Here is how I searched 10 films with (010) faces for an ionisation energy of 5.46 eV, to within 0.08 eV. Each candidate was calculated separately with AM05 in SIESTA. The crystal structures I started from were relaxed with r2SCAN.

I already had the band gap of every candidate from previous calculations, listed below.

| candidate | crystal structure | film | band gap (eV) |
|---|---|---|---|
| Pb3TeSe2(010) | C2/c | 19.8 Å | 0.41 |
| Ta2O5(010) | Pmmn | 13.0 Å | 0.88 |
| Al4GaSb5(010) | Imm2 | 10.9 Å | 0.60 |
| Ge2Sb2Te5(010) | Cm | 12.0 Å | 0.50 |
| ZnSiAsP(010) | Cc | 3.9 Å | 1.30 |
| ZrTiO4(010) | P2_1/m | 7.7 Å | 3.72 |
| Y2Si2O7(010) | P2_1/c | 16.2 Å | 4.40 |
| OsP2(010) | Pnnm | 17.7 Å | 0.61 |
| LiBO2(010) | P2_1/c | 10.9 Å | 5.66 |
| Si2Ge3Sn(010) | Imm2 | 6.1 Å, H-capped | 1.09 |

From what we already know about films with (010) faces, a higher ionisation energy usually comes with a larger band gap. That guided the next pick.

I started with Ge2Sb2Te5(010), whose ionisation energy came out at 4.44 eV. Too low. Next I took ZnSiAsP(010), whose band gap is larger (1.30 eV), and got 5.47 eV. So this is the crystal I was looking for, and I stopped after two runs.